Finding the pressure that gives ZrTiSi2 (Pmmm) a chosen lattice parameter c

At which pressure does the lattice parameter c of ZrTiSi2 (Pmmm) reach 4.21 Å, within 0.01 Å? Calculations with r2SCAN in VASP answer this. Calculations are available only at 0, 4, 8, 12 and 16 GPa.

At 12 GPa, the first result is 4.19 Å. The result so far was too low. Since pressure usually shortens the lattice parameters, the next run used 4 GPa. It gave 4.32 Å. The runs at 4 GPa and 12 GPa enclose the target. The next run, at 8 GPa, gives 4.25 Å. The search ended without a suitable setting. The settings 8 GPa and 12 GPa are neighbours, and the target lies between their results. Neither result is within the tolerance. The closest is 12 GPa, with 4.19 Å. Linear interpolation places the target of 4.21 Å at about 10.7 GPa.